We calculate the ionisation energy of 14 single layers one by one with PBE in VASP until one reaches 5.944 eV within 0.100 eV. Earlier calculations provide the band gap of each candidate, listed below.

```
candidate,band gap (eV)
InGeSbSe4,0.50
ZnCdBr4,3.27
S3Br,0.22
CrGaBr6,1.69
Si4Sn2As3P3,1.60
Al6Se5S,2.01
Cu2SO4,2.11
SiP,1.90
HfSnS4,0.35
ScBiS3,2.15
PbBr2,2.75
SiPS3,1.52
SnPbF8,2.54
Mg2ZnCl6,4.75
```

For single layers, earlier results show that the ionisation energy mostly rises with the band gap, with a larger band gap giving a higher ionisation energy. This steers the search.

1. First we calculate InGeSbSe4 and obtain 5.393 eV.
2. To bring the value up, we take SiPS3, a crystal with a larger band gap of 1.52 eV. The result is 5.465 eV.
3. The last value lies below the target, so the next candidate needs a larger band gap. We choose SiP (1.90 eV), which gives 5.829 eV.
4. A linear estimate from the last two results suggests a band gap of roughly 2.02 eV. The closest remaining candidate is Al6Se5S, with 2.01 eV, whose calculation yielded 5.877 eV.

This crystal meets the criterion, and the search closes.